Calculations at the r2SCAN+D3(BJ) level in GPAW were used to locate the pressure at which PI3 (R-3) attains a density of 5.095 g/cm³, to within 0.090 g/cm³. Runs can be carried out only at 0, 2, 4 and 8 GPa, with no intermediate settings.

A first calculation at 0 GPa gives a value of 4.325 g/cm³. It is known that pressure raises the density. As the value reached so far is too low, the search moves to the side this points to, where 4 GPa gives 5.572 g/cm³. From a straight line through the last two points, the target should lie at roughly 2.5 GPa. The run at 2 GPa, the nearest setting available, yields 5.080 g/cm³. This agrees with the target of 5.095 g/cm³ within the tolerance, and the search therefore ends here.